**Worked example: the biaxial strain in the (001) plane at which LiHf2BiO6 (C2/m) reaches a given mean nearest-neighbour distance**

Here the biaxial strain in the (001) plane is varied until the mean nearest-neighbour distance of LiHf2BiO6 (C2/m) lies within 0.001 Å of 2.031 Å. Every run uses MACE-MPA-0+D3(BJ) and the program MACE. It should be borne in mind that the computations are limited to -1.6, -0.8, 0, +0.8 and +1.6 %.

The opening run is made at 0 %, and it returns 2.028 Å.

Our value is too low at this stage. Since stretching a crystal usually moves its atoms apart, the next setting to try is +1.6 %, and it gives 2.035 Å.

The straight line through the last pair of points crosses the target at about +0.69 %, so the next run is at +0.8 %, the nearest setting. It yields 2.031 Å.

The value is now close enough to 2.031 Å, and no further runs are needed.